**Search among crystals of space group Cm for a target shear modulus**

This search determines which of 14 crystals of space group Cm reaches a shear modulus of 19.4 GPa within 4.0 GPa. The shear modulus is obtained with PET-MAD-S 1.6 in UPET 0.3.1, for one candidate per run.

For each candidate, the volume per atom from earlier calculations is as follows.

```
candidate      volume per atom (Å³)
Ga3AsPN                      17.567
Si7Ge2Sn3C2                  19.886
Al5Ga3As4P4                  22.086
Al4Sb2AsP                    25.342
ZrWN                         13.734
Al3GaB2P6                    17.302
MgZnHg6Se2S6                 25.691
Al6GaInAs2P6                 21.673
Ta2W3CN4                     10.474
Pt6Te5S                      22.776
TiCu4GeS6                    18.395
Al2GaAu3Te6                  30.733
Mg4ZnCd3Se3S5                24.516
Si2Sn                        24.672
```

Earlier results for crystals of space group Cm show that those with a larger volume per atom mostly have a lower shear modulus. This guides the choice of candidates. The first candidate is Ga3AsPN. Its shear modulus is 58.6 GPa. To lower the result, Pt6Te5S is chosen, whose volume per atom is larger (22.776 Å³). Its value is 25.5 GPa. From a linear estimate, the target corresponds to a volume per atom near 23.736 Å³. Mg4ZnCd3Se3S5, with 24.516 Å³, is the nearest remaining choice and gives 18.8 GPa. With 18.8 GPa, Mg4ZnCd3Se3S5 fulfils the condition, and the search ends after three runs.